Which of these 15 crystals of three elements comes to a Debye temperature of 547 K, within 10 K? Each is calculated in turn with r2SCAN using the unnamed plane-wave code.

Previous calculations supply the following values of mean nearest-neighbour distance:

| candidate | structure | mean nearest-neighbour distance (Å) |
|---|---|---|
| BaCd2As2 | P-3m1 | 2.87 |
| TaNbC2 | P4/nmm | 2.22 |
| HfZn2Ga | P4/mmm | 2.80 |
| TiTaAl2 | P4/mmm | 2.82 |
| CuAuSn2 | P-3m1 | 2.68 |
| ScInO3 | R32 | 2.10 |
| MgCdSe2 | P-4m2 | 2.60 |
| In2AsP | R-3m | 2.78 |
| Ta2WN3 | P-62m | 2.05 |
| ZnHgSe2 | Cm | 2.51 |
| GaAlP2 | P3m1 | 2.36 |
| TiMoN | I4_1md | 2.06 |
| CrPdPt3 | Cm | 2.75 |
| In2HgTe4 | I-42m | 2.83 |
| Ba3Sn2O7 | I4/mmm | 2.24 |

The choice of candidate follows a pattern seen earlier for crystals of three elements. Where the mean nearest-neighbour distance is larger, the Debye temperature is mostly lower. The first candidate is CuAuSn2, with a Debye temperature of 218 K. This is too low, so a crystal with a smaller mean nearest-neighbour distance is next: TiMoN, with 2.06 Å. It gives 543 K. Its value matches the target of 547 K within the tolerance, so this is the crystal the search looked for.